Finding the biaxial strain in the (010) plane at which Al4GaInN6 (Cm) reaches a target volume per atom

We determine at what biaxial strain in the (010) plane the volume per atom of Al4GaInN6 (Cm) comes to 11.08 Å³ within a tolerance of 0.02 Å³. The calculations are carried out with PET-MAD-S 1.6 in UPET 0.3.1. Only the settings -3, -2, -1 and 0 % are admissible in the runs, which means that the search proceeds over these values alone.

We begin at 0 %, where the calculation yields 11.37 Å³.

As the current result is too high and stretching a crystal usually gives it more volume, the search continues on the side this indicates, with -1 %. That run gives 11.22 Å³.

A linear estimate based on the two latest runs puts the target near -1.9 %. Running at -2 %, the nearest available setting, we obtain 11.08 Å³.

Since this falls inside the tolerance, the search ends, after three runs in total.

The runs described above are listed in the table below in the order in which they were carried out.

```
strain (%)  volume per atom (Å³)
0                          11.37
-1                         11.22
-2                         11.08
```